Finding the strain along [0001] under uniaxial stress that gives BN (wurtzite) a chosen density

The task is to find the strain along [0001] under uniaxial stress at which BN (wurtzite) has a density of 3.41 g/cm³, within 0.01 g/cm³, using PBEsol in the unnamed plane-wave code. Calculations are available only at 0, +1, +2 and +3 %.

The search starts at 0 %, which gives 3.51 g/cm³. So far the result is too high, and stretching a crystal usually lowers its density. The search therefore continues with +1 %, giving 3.48 g/cm³. By a straight line through the last two points the target lies at about +3.3 %. The run at +3 %, nearest to it, gives 3.41 g/cm³. The result is within the tolerance, and no further run is needed.